Which of 9 crystals that contain copper comes to a minimum direct gap of 2.70 eV, within 0.07 eV, was determined through successive B3LYP calculations in VASP 6.6.1, one candidate per run. All calculations start from geometries that had been relaxed with PBEsol. Each candidate's mean atomic mass, which is known in advance, appears in the following table.

| candidate | structure | mean atomic mass (u) |
|---|---|---|
| NaCu7O4 | P2/m | 44.3 |
| InCuW2O8 | C2/c | 56.2 |
| AlCuW2O8 | C2/c | 48.9 |
| K3Cu3Sb2 | R-3m | 68.9 |
| K3Cu3P2 | R-3m | 46.2 |
| LiCu7O4 | P2/m | 43.0 |
| ScGaCu2O4 | P-3m1 | 38.2 |
| CuTeCN | R3m | 54.3 |
| CuCNO | R3m | 26.4 |

Among crystals that contain copper, a higher mean atomic mass has in earlier results mostly gone with a smaller minimum direct gap, which served as a guide in choosing the next candidate.

The search begins with ScGaCu2O4, which gives 3.97 eV. The value being too high, the search turns to InCuW2O8, which has a higher mean atomic mass (56.2 u). Its calculated value is 1.95 eV. A straight line through the last two results puts the target at a mean atomic mass of about 49.5 u. Of the remaining candidates, AlCuW2O8 comes closest with 48.9 u, and it gives 2.32 eV. A linear estimate from the two latest results places the target near a mean atomic mass of 41.4 u. The nearest remaining crystal is LiCu7O4 (43.0 u), which yields 2.74 eV. This crystal is therefore the one that was sought, and the search ended there.